### Which biaxial strain in the (001) plane brings PbTe (rock salt) to the target in-plane stress?

The aim is to find the biaxial strain in the (001) plane at which PbTe (rock salt) reaches an in-plane stress of -3.75 GPa, to within 0.50 GPa. We use PBEsol calculations, run in Quantum ESPRESSO. The workflow supports runs at -3, -1.5, +1.5 and +3 % and at no other settings.

At +3 %, the first run gives 3.19 GPa. The value so far is too high. Since more stretching needs more tensile stress, the next setting to try is -1.5 %, which gave -2.18 GPa. A linear estimate based on the last two runs gives about -2.8 %. The closest available choice is -3 %, which yields -4.83 GPa. This one does not resolve. The target, -3.75 GPa, falls between the results for the neighbouring settings -3 % and -1.5 %, and both are outside the tolerance. -3 % is the closer of the two, giving -4.83 GPa. A straight-line estimate places the target at about -2.4 %.

Here is a summary of all the runs above, listed in the order we ran them.

| strain (%) | in-plane stress (GPa) |
|---|---|
| 3 | 3.19 |
| -1.5 | -2.18 |
| -3 | -4.83 |